The question is which of 11 crystals of space group Pna2_1 reaches a band gap of 0.8 eV, with a tolerance of 0.1 eV. Candidates are calculated individually with r2SCAN in the unnamed code.

For each candidate, the volume per atom from earlier calculations is given below.

```
candidate  volume per atom (Å³)
ZnHgSe2                   25.87
LiGaO2                    10.72
CdSiN2                    11.85
ZnP2                      19.66
ZnGeN2                    11.35
ScAlN2                    12.12
SiO2                      14.70
CdGeN2                    13.12
Ga2O3                     10.15
ZnSnN2                    13.47
CdHgS2                    25.72
```

The candidates are crystals of space group Pna2_1. For such crystals of space group Pna2_1, earlier results link a larger volume per atom with a smaller band gap in most cases. The choice relies on this link.

The first candidate is CdGeN2, with a band gap of 1.4 eV. The value exceeds the target, so the search moves to a larger volume per atom. SiO2, at 14.70 Å³, gives 6.4 eV. Against the trend, SiO2 moves the result away from the target. The search continues, with volume per atom treated as a guide rather than a rule. Since the value is above the target, a crystal with a larger volume per atom is chosen next. This is ZnHgSe2 (25.87 Å³), which gives 0.5 eV. Joining the two most recent results by a straight line indicates a volume per atom of about 25.30 Å³. Among those left, CdHgS2 (25.72 Å³) lies nearest and gives 0.7 eV. With this result the target of 0.8 eV is met, and the search stops after four runs.